Here we search 15 crystals of space group R3m for a minimum optical phonon frequency of 118 cm⁻¹, to within 7 cm⁻¹. Each candidate is calculated in turn with PBEsol, using GPAW. The mean atomic mass of each candidate is already known and is listed below.

| candidate | mean atomic mass (u) |
|---|---|
| HgPbTeSe | 154 |
| Li3GaIn | 41 |
| WSiC2 | 59 |
| CdSiN2 | 42 |
| ZnCdNCl | 57 |
| VAlC2 | 25 |
| RbBrO3 | 43 |
| Zn3CdSe3S | 72 |
| Ag2IBr | 106 |
| Si3Ge7 | 59 |
| ZnSnSeS | 74 |
| ZrSiC2 | 36 |
| Cd2AsI | 107 |
| Al2TeC | 48 |
| B2PN | 17 |

The choice is guided by a trend seen earlier for crystals of space group R3m: those with a higher mean atomic mass tend to have a lower minimum optical phonon frequency.

The search opens with ZnSnSeS, and the result is 32 cm⁻¹. Too low, so the next pick has a lower mean atomic mass. That is ZrSiC2, at 36 u, and it comes out at 128 cm⁻¹. The last two results, taken on a straight line, suggest a mean atomic mass of roughly 40 u. Nearest to that among the rest is Li3GaIn (41 u), giving 112 cm⁻¹. This is the crystal we were looking for, found after three runs.